**Selection of a crystal by maximum zone-centre phonon frequency without LO shift from crystals that contain zirconium**

To identify which of 9 crystals that contain zirconium reaches a maximum zone-centre phonon frequency without LO shift of 222.56 cm⁻¹, within 20.00 cm⁻¹, the candidates are calculated in turn with PBE in CP2K. Earlier calculations give the following values of the volume per atom for the candidates.

<table>
<tr><th>candidate</th><th>structure</th><th>volume per atom (Å³)</th></tr>
<tr><td>ZrWTe8</td><td>P422</td><td>31.4</td></tr>
<tr><td>Zr2N2O</td><td>I4/mmm</td><td>18.1</td></tr>
<tr><td>ZrSe2</td><td>P4_2/nmc</td><td>24.4</td></tr>
<tr><td>ZrHf3Se8</td><td>P-42m</td><td>24.0</td></tr>
<tr><td>Ca2ZrTiO6</td><td>P4mm</td><td>13.7</td></tr>
<tr><td>ZrTaGe2</td><td>Pmmm</td><td>18.2</td></tr>
<tr><td>ZrTiPb2O6</td><td>Pmm2</td><td>14.4</td></tr>
<tr><td>Sr2ZrHfO6</td><td>Fm-3m</td><td>14.4</td></tr>
<tr><td>ZrCoP2</td><td>P4/nmm</td><td>14.4</td></tr>
</table>

For crystals that contain zirconium, a larger volume per atom has mostly been found together with a lower maximum zone-centre phonon frequency without LO shift. The next candidate is chosen on this basis. The search starts with ZrCoP2, giving 371.88 cm⁻¹. This is too high, so a crystal with a larger volume per atom is taken next: Zr2N2O, with 18.1 Å³. It gives 726.78 cm⁻¹. With Zr2N2O, the search moves away from the target despite the rule of thumb, indicating that the volume per atom is not all that counts. Further candidates are considered. As the value is too high, ZrWTe8 is calculated next, its volume per atom being larger at 31.4 Å³. The result is 197.06 cm⁻¹. The value lies below the target. The next candidate, ZrSe2, has a smaller volume per atom (24.4 Å³) and yields 223.28 cm⁻¹. The crystal sought is thus found after four runs.